## A target minimum direct gap among crystals of space group I-4m2

The aim of this search is to find which of 8 crystals of space group I-4m2 has a minimum direct gap of 1.139 eV, within 0.050 eV. The minimum direct gap is calculated with PBEsol in Quantum ESPRESSO for one candidate at a time. Structural relaxation had been carried out with LDA before the properties were calculated. For all candidates the mean atomic mass is available in advance, as shown below.

| candidate | mean atomic mass (u) |
|---|---|
| LiLaSb2O7 | 46 |
| Al2InSb3 | 89 |
| Al2InP3 | 44 |
| In3AsP2 | 80 |
| Ga3AsP2 | 58 |
| Al2InAs3 | 66 |
| TaNbB2O8 | 35 |
| Al3AsP2 | 36 |

Among crystals of space group I-4m2, earlier results show that those with a higher mean atomic mass mostly have a smaller minimum direct gap. This trend guided the choice of candidates. The search begins with Al2InP3, for which the calculation gives 1.665 eV. The value exceeds the target, and the search therefore moves to a higher mean atomic mass. For Ga3AsP2, with a mean atomic mass of 58 u, the result is 1.366 eV. A straight line through the last two results puts the target at a mean atomic mass of about 69 u. Of the remaining candidates, Al2InAs3 comes nearest, with 66 u, and it gives 1.112 eV. With this result the search is complete: this crystal is the one that was looked for, and it took three runs to find it.